At which strain along [001] under uniaxial stress does the uniaxial stress of SrSnO3 (cubic perovskite) reach 4.1 GPa, within 0.5 GPa? Calculations with rev-vdW-DF2 in CP2K 2026.2 can answer this. Runs were possible at a fixed set of settings only. These were -2, -1, +1 and +2 %.

The search begins at -2 %, with a result of -5.2 GPa. The search tries +1 % next and gets 2.3 GPa. The reason for this choice is simple. The value was too low, and more stretching needs more tensile stress. A linear estimate from the last two results points to about +1.7 %. We run the closest setting, +2 %, and get 4.3 GPa. That is within the tolerance, and the search ends.